We want to find the pressure at which Ga3InSb4 (R3m) has a density of 6.002 g/cm³, give or take 0.070 g/cm³. To find it, we run vdW-DF-C09 calculations in SIESTA 5.4.2. The available settings are limited to 0, 2, 4 and 8 GPa.

We start at 0 GPa and get 5.479 g/cm³. Our current value is too low, and pressure raises the density. The search therefore moves to 4 GPa, which gives 5.882 g/cm³. The change helped but fell short, so we continue in the same direction to 8 GPa, which yields 6.212 g/cm³. No setting reaches the target. The settings 4 GPa and 8 GPa are neighbours, and the target of 6.002 g/cm³ lies between their results, but neither result is within the tolerance. The closer one is 4 GPa, with 5.882 g/cm³. A straight line between the two results would reach the target at about 5.5 GPa.